# Which biaxial strain in the plane normal to [001] brings CsPbI3 (cubic perovskite) to the wanted band gap

To find the biaxial strain in the plane normal to [001] at which the band gap of CsPbI3 (cubic perovskite) comes to 1.52 eV (within 0.01 eV), I did a series of PBE calculations with the unnamed plane-wave code. For the setting itself, the options are limited to -0.96, 0, +0.81, +2.7 and +4.76 %.

I started at 0 %, which gave 1.48 eV. It came out too low. To find out which way to go, I ran -0.96 % as well and got 1.38 eV. Wrong direction. Going to the other side, at +0.81 %, gave 1.50 eV. Right direction, not far enough. Going on to +4.76 % gave 1.54 eV. Drawing a straight line through the last two results puts the target near +2.78 %, so I went to the closest setting, +2.7 %, and got 1.52 eV. This lands close enough to the target of 1.52 eV, and the search ended after five runs.